The target is a band gap of 0.62 eV, with a tolerance of 0.10 eV, among 10 crystals of space group I-4. Each candidate is calculated in turn with PBEsol in GPAW. Earlier calculations give the volume per atom for every candidate, as listed here.

| candidate | volume per atom (Å³) |
|---|---|
| MgCdSi2P4 | 20.84 |
| ZrCuAgHgS4 | 22.24 |
| AlAsS4 | 23.32 |
| CaCdMo2O8 | 12.46 |
| BaCaZrHfO6 | 13.67 |
| Al4As3PO16 | 16.20 |
| Al5AsP4 | 20.99 |
| HfC5N8 | 8.93 |
| AlAu2BSe4 | 21.23 |
| MgHgSn2As4 | 27.83 |

For crystals of space group I-4, earlier results suggest that the band gap is mostly smaller where the volume per atom is larger. Candidates are chosen with this in mind. Starting with Al4As3PO16, the calculation gives 4.49 eV. Since the value is above the target, a candidate with a larger volume per atom is chosen: MgHgSn2As4, at 27.83 Å³. Its result is 0.00 eV. Since the value is below the target, a candidate with a smaller volume per atom is chosen: ZrCuAgHgS4, at 22.24 Å³. Its result is 0.61 eV. This crystal is the one that was looked for, found after three runs.